### Finding the wanted volume per atom among crystals of three elements

The question is which of 14 crystals of three elements has a volume per atom of 10.507 Å³, within 0.700 Å³. I calculate the volume per atom with PBE in CP2K, one candidate at a time.

The table below lists the mean atomic mass of each candidate, which is already known.

```
candidate         mean atomic mass (u)
Ni3Cu3Sn2 (R-3m)                 75.52
ZrNbB4 (Pmmm)                    37.90
La3InN (Pm-3m)                  109.11
SrCd2P2 (P-3m1)                  74.88
MgZn3O4 (R3m)                    35.56
ZrSiGe (Fdd2)                    63.98
Ta3NbC4 (Pmm2)                   85.47
TaNb2C3 (Immm)                   67.13
SiSn3O8 (Cmmm)                   42.68
InAlN2 (P-6m2)                   42.45
Zn3AsP (Cmme)                    60.41
Ga3Sb2As (P3m1)                  87.94
TaCrH (Amm2)                     77.98
CdPbTe2 (R3m)                   143.70
```

Among crystals of three elements, a higher mean atomic mass mostly goes with a larger volume per atom, according to earlier results. That guides which candidate I try. The first candidate is Ta3NbC4, with a volume per atom of 11.497 Å³. Too high, so I move to a lower mean atomic mass. TaCrH has 77.98 u and comes out at 10.714 Å³. It falls within the tolerance, so this crystal is the one, found after two runs.